In this exercise I search 15 crystals of space group P-6m2 for a formation energy of -0.81 eV/atom, within 0.04 eV/atom, calculating one candidate at a time with r2SCAN in the unnamed plane-wave code.

Earlier calculations give the mean nearest-neighbour distance for each candidate, as listed here.

```
candidate    mean nearest-neighbour distance (Å)
W2P3                                       2.328
TaNbCN                                     2.225
InNi6Sn                                    2.528
Au3Pt                                      2.847
VWN2                                       2.117
Ta3WN4                                     2.211
Mo2P3                                      2.323
ZrRu6Si3Ge3                                2.469
Ti12TlSnPb2                                2.914
HfNbV2N4                                   2.119
GaAlN2                                     1.906
TaW2C3                                     2.202
TaNb2P3                                    2.539
Nb2MoN3                                    2.205
ScZrHg6                                    3.023
```

Earlier results for crystals of space group P-6m2 show that those with a larger mean nearest-neighbour distance mostly have a higher formation energy. I use this to choose the next candidate. I start with Ta3WN4. The calculation gives -1.05 eV/atom. The result is below the target. I therefore choose Mo2P3, with a larger mean nearest-neighbour distance of 2.323 Å, and get -0.61 eV/atom. I draw a straight line through the last two points and read off a mean nearest-neighbour distance of about 2.272 Å. Among those left, TaNbCN (2.225 Å) is nearest, and I get -0.82 eV/atom. With this result I have found the crystal I was looking for.